Finding a set formation energy among crystals that contain cadmium

Which of 12 crystals that contain cadmium has a formation energy of 0.59 eV/atom, within 0.06 eV/atom? Runs with PBE in VASP test one candidate at a time. The candidates, with their known mean atomic mass:

```
candidate    structure  mean atomic mass (u)
CdPdO2            Pmna                 62.71
Mg3CdN           Pm-3m                 39.87
Zn2CdNiO4         Amm2                 45.73
CdPtC2          P4/nmm                 82.88
CdFe5O8          F-43m                 37.12
Mg3Zn4CdSe8       P3m1                 67.41
CdFe2Hg        Heusler                106.17
ZnCdHgSe3         P3m1                102.55
Cd4TeSe3          Pmm2                101.77
ZnCdCuO3          Imm2                 48.22
In2CdSe4           I-4                 93.99
Cd4SeS3           Amm2                 78.10
```

Guide for the search: in earlier results for crystals that contain cadmium, the formation energy is mostly higher where the mean atomic mass is higher. First candidate: CdPdO2. Its formation energy comes out at -0.73 eV/atom. The result is too low. Next is a crystal with a higher mean atomic mass: CdFe2Hg, with 106.17 u. It gives 0.55 eV/atom. This crystal is the one sought. The search ends.